**The pressure required for a prescribed density in SiGe (zinc blende)**

I ask at which pressure the density of SiGe (zinc blende) reaches 4.16 g/cm³, within 0.01 g/cm³, and answer this with LDA calculations in the unnamed code. I could only run calculations at 0, 1, 2, 3 and 4 GPa, so the answer is restricted to these settings.

A first calculation at 1 GPa results in 4.07 g/cm³. At this point my result was too low. It is known that pressure raises the density, so the next setting I chose was 3 GPa, and it yielded 4.16 g/cm³. This matches the target of 4.16 g/cm³ within the tolerance, so I stopped the search after two runs.